**Shear strain between [001] and [110] required for a specified band gap in ZnS (zinc blende)**

Target: a band gap of 1.85 eV for ZnS (zinc blende), tolerance 0.01 eV. Variable: shear strain between [001] and [110]. Calculations: PBEsol in Quantum ESPRESSO. The accessible settings are limited to 0, +2.25, +4.5 and +6.75 %.

Starting at 0 %, the calculation gives 2.09 eV. The first run used an end setting of the range and the result was too high. Only settings on one side remain. The next run uses +4.5 %, which gives 1.94 eV. The last two runs, joined by a straight line, give an estimate of about +7.2 %. The next run is at +6.75 %, the nearest setting available, and gives 1.85 eV. This is within tolerance of the target, and the search ends.